### Finding the biaxial strain in the (001) plane that gives ZrHfPb2O6 (Pmm2) a desired minimum direct gap

Suppose we need the minimum direct gap of ZrHfPb2O6 (Pmm2) to be 3.142 eV, within 0.020 eV. Calculations with rSCAN in VASP 6.6.1 tell us which biaxial strain in the (001) plane achieves this. All structures were first relaxed with r2SCAN and then used as they were. Calculations are available only at the following settings: -2, -1, 0, +1 and +2 %.

We begin at 0 % and obtain 2.953 eV.

That falls short of the target. To learn which direction helps, we make a second run at −1 %, which gives 3.057 eV.

From a linear estimate based on the last two runs, the target should be reached near −1.8 %. The closest setting we can use is −2 %, and it yields 3.144 eV.

This is close enough to 3.142 eV to end the search, which took three runs in total.